The search covers 8 crystals of the CsCl type. Target: a volume per atom of 29.671 Å³, within 0.400 Å³. Each run is one r2SCAN calculation in the unnamed plane-wave code for one candidate.

For every candidate, we already know the mean atomic mass:

```
candidate,mean atomic mass (u)
GaNi,64.2
AuSn,157.8
FeMo,75.9
AlAu,112.0
InNi,86.8
LaHg,169.8
AlNi,42.8
MnZn,60.2
```

Among crystals of the CsCl type, earlier results link mean atomic mass and volume per atom: those with a higher mean atomic mass mostly have a larger volume per atom. This helps us pick.

We calculate AlNi first. It gives 11.739 Å³.

The result is below the target. Next: a crystal with a higher mean atomic mass, namely LaHg (169.8 u). Result: 29.690 Å³.

This crystal meets the target of 29.671 Å³. The search ends after two runs.